For HfRu (CsCl type), the task is to find the biaxial strain in the (110) plane at which the mean nearest-neighbour distance comes to 2.7801 Å, give or take 0.0040 Å. The runs were done with PBEsol in SIESTA. Keep in mind that we can only run the calculations at -3, -2, -1 and 0 %, so the answer has to be one of those settings.

Starting at -2 %, the value is 2.7251 Å. The current result is too low, and stretching a crystal usually moves its atoms apart. Putting those two together, the next setting to try was 0 %. It gave 2.7807 Å.

This is close enough to the target of 2.7801 Å, and the search ends after two runs. By interpolation between the runs, the setting for exactly 2.7801 Å is about -0.02 %.